Search among crystals of two elements for a given maximum zone-centre phonon frequency without LO shift

Task: among 12 crystals of two elements, find one with a maximum zone-centre phonon frequency without LO shift of 234.17 cm⁻¹ ± 10.00 cm⁻¹. Candidates are calculated one by one with PBEsol in the unnamed plane-wave code.

Known mean atomic masses of the candidates:

| candidate | mean atomic mass (u) |
|---|---|
| NbPt8 (I4/mmm) | 183.73 |
| MgMo (CsCl type) | 60.13 |
| AlPd8 (I4/mmm) | 97.59 |
| Ta2Nb (CdI2 type) | 151.60 |
| Nb2S5 (Pbam) | 49.44 |
| VCu3 (P6_3/mmc) | 60.40 |
| Y2S3 (P-3m1) | 54.80 |
| Ni3Sn (Fm-3m) | 73.70 |
| VSi3 (I4/mmm) | 33.80 |
| GaAs (NiAs type) | 72.32 |
| ZrRu (CsCl type) | 96.15 |
| ZnP4 (P2_1/c) | 37.86 |

For crystals of two elements, a higher mean atomic mass has mostly been found together with a lower maximum zone-centre phonon frequency without LO shift in earlier results. The next candidate was selected on this basis. First run, NbPt8: maximum zone-centre phonon frequency without LO shift 199.98 cm⁻¹. This is too low, so a crystal with a lower mean atomic mass is taken next: Ta2Nb, with 151.60 u. It gives 170.66 cm⁻¹. Ta2Nb does not follow the rule of thumb: its result moved away from the target. Factors besides the mean atomic mass matter. Search continued. Since the result is too low, AlPd8 follows, its mean atomic mass being lower at 97.59 u. It gives 235.98 cm⁻¹. This result meets the target of 234.17 cm⁻¹, so the crystal sought has been found, after three runs.